### Finding the right maximum zone-centre phonon frequency without LO shift among crystals that contain lead

Which of 11 crystals that contain lead had a maximum zone-centre phonon frequency without LO shift of 235.72 cm⁻¹, within 20.00 cm⁻¹? The maximum zone-centre phonon frequency without LO shift was calculated for one candidate at a time with SevenNet-0 in SevenNet 0.13.0.

The known mean atomic mass of the candidates is shown in the following table.

```
candidate           mean atomic mass (u)
HgPbTeSe (R3m)                    153.59
Li4AuPd3Pb4 (C222)                114.40
CsNaPb2F6 (R3)                     68.43
ZnAg2PbS4 (I-42m)                  77.07
BaScNbPbO6 (R3)                    57.84
GeSnPb6C6 (R3m)                   107.61
Zr2Pb3Se7 (I4/mmm)                113.07
SrZrHfPbO6 (F-43m)                 66.05
LaAlPbO4 (I4mm)                    62.44
CaTi2PbO6 (Imm2)                   43.90
TiSnPb2O6 (I4/m)                   67.70
```

The choice of candidates drew on a pattern seen earlier in crystals that contain lead: where the mean atomic mass was higher, the maximum zone-centre phonon frequency without LO shift was mostly lower. HgPbTeSe was calculated first. Its maximum zone-centre phonon frequency without LO shift came to 132.47 cm⁻¹. Since the value was below the target, Li4AuPd3Pb4 was tried next, with a lower mean atomic mass of 114.40 u. The result was 199.21 cm⁻¹. Too low, and the search moved to a lower mean atomic mass, choosing GeSnPb6C6 (107.61 u), which gave 629.61 cm⁻¹. The last two points, on a straight line, placed the target at a mean atomic mass of about 113.82 u. Among those left, Zr2Pb3Se7 with 113.07 u came closest. Its result was 234.76 cm⁻¹. That was close enough to 235.72 cm⁻¹, so this crystal was the one the search had been looking for. It took four runs.